I looked for the pressure at which the lattice parameter a of ZnSnN2 (R3m) hits 3.352 Å (tolerance 0.004 Å), using PBEsol in VASP 6.6.1. Runs are only available at 0, 3, 6 and 9 GPa.

I started at 0 GPa and got 3.383 Å.
The value is too high, and since pressure usually shortens the lattice parameters, the next run uses 3 GPa. It gives 3.362 Å.
Right direction, but not far enough, so next is 6 GPa: 3.343 Å.
The target of 3.352 Å lies between the results for 3 GPa and 6 GPa, which are adjacent settings, yet neither is within the tolerance. 6 GPa comes closest at 3.343 Å. Linear interpolation puts the crossing near 4.6 GPa.